Looking through crystals of space group R-3m that contain phosphorus for a given minimum optical phonon frequency

Which of 9 crystals of space group R-3m that contain phosphorus has a minimum optical phonon frequency of 117.3 cm⁻¹, within 3.0 cm⁻¹? We calculate the minimum optical phonon frequency for one candidate at a time with SevenNet-l3i5 in SevenNet. Earlier calculations provide the mean nearest-neighbour distance of every candidate. We collect them in the following table.

```
candidate  mean nearest-neighbour distance (Å)
K4HgP2                                    2.94
Ta2BP                                     2.35
Al2BiP                                    2.68
K4CdP2                                    2.93
K4ZnP2                                    2.84
Al2AsP                                    2.55
K4BeP2                                    2.74
In2SbP                                    2.85
NaTaP2                                    2.62
```

Within crystals of space group R-3m that contain phosphorus, earlier results show the mean nearest-neighbour distances and minimum optical phonon frequencies mostly moving in opposite directions, with a larger mean nearest-neighbour distance usually meaning a lower minimum optical phonon frequency. This is what guides our choice.

Starting with K4BeP2, we get 58.4 cm⁻¹. The result is below the target, so we pick a crystal with a smaller mean nearest-neighbour distance. Ta2BP, at 2.35 Å, gives 114.5 cm⁻¹. This is the crystal we were looking for, and the search ends here.